### Dependence of the volume per atom of Ge2BiSb3Te8 (R3m) on biaxial strain in the (0001) plane

Calculations with PET-MAD-S 1.6, carried out in UPET, are used to find the biaxial strain in the (0001) plane that brings the volume per atom of Ge2BiSb3Te8 (R3m) to 30.421 Å³, within 0.020 Å³. Of all possible settings, only -1, -0.5, 0, +0.5 and +1 % are covered by calculations.

At 0 %, the starting point, the result is 30.323 Å³. So far the result is too low, and stretching a crystal usually gives it more volume. The search therefore moves to +0.5 %, which gives 30.431 Å³. With that, the result lies within the tolerance, and the search stops after two runs.